### Volume per atom as a selection criterion for crystals of space group R3c

The aim is to identify which of 9 crystals of space group R3c has a volume per atom of 22.28 Å³, within 0.50 Å³. The volume per atom is calculated for one candidate at a time, using PET-OMAD-S in UPET.

Each candidate is listed below together with its mean atomic mass, which is already known.

```
candidate  mean atomic mass (u)
LiNbS3                    39.21
AlInSe3                   75.74
LiNbO3                    29.57
ScAlO3                    23.99
AlInS3                    47.60
SiSnS3                    48.59
AlInO3                    37.96
NaSbS3                    48.19
AlBiO3                    56.79
```

Earlier results for crystals of space group R3c show that those with a higher mean atomic mass mostly have a larger volume per atom. This relation is used to guide the choice of candidates. The first calculation is carried out for AlBiO3 and yields a volume per atom of 11.02 Å³. Being below the target, this result points to a crystal with a higher mean atomic mass. AlInSe3, whose mean atomic mass is 75.74 u, gives 22.66 Å³. This crystal meets the criterion, and no further candidates need to be examined.